# Which biaxial strain in the (0001) plane gives LiAg2BrCl2 (P3m1) the required mean nearest-neighbour distance

The task is to find the biaxial strain in the (0001) plane at which the mean nearest-neighbour distance of LiAg2BrCl2 (P3m1) reaches 2.7022 Å, within 0.0020 Å. PBEsol calculations in VASP provide the answer. The setup permits calculations at -1.5, 0, +1.5 and +3 % and at no other settings.

Starting at +1.5 %, the result is 2.6907 Å. The current result is too low, and stretching a crystal usually moves its atoms apart. The search therefore tries +3 % next and obtains 2.7033 Å. The target is met at +3 %, where the value is 2.7033 Å. The search uses two runs. Exactly 2.7022 Å falls at approximately +2.87 % when we interpolate between runs.